Setting the band gap of Si (diamond) by variation of thickness of a hydrogen-capped film with (111) faces

Calculations (HSE06@PBE, GPAW) are used to find at which thickness of a hydrogen-capped film with (111) faces the band gap of Si (diamond) equals 1.768 eV, to within 0.030 eV. Prior to these calculations, all structures had been relaxed with PBEsol. The available settings are limited to 6.3, 9.4, 12.5 and 15.7 Å.

A first run at 6.3 Å gives 2.077 eV. The first run was made at an end of the available range and gave a value that was too high, so only settings on one side remain. 9.4 Å was run next and gave 1.752 eV. The value is within the tolerance, and the search was stopped here, after two runs.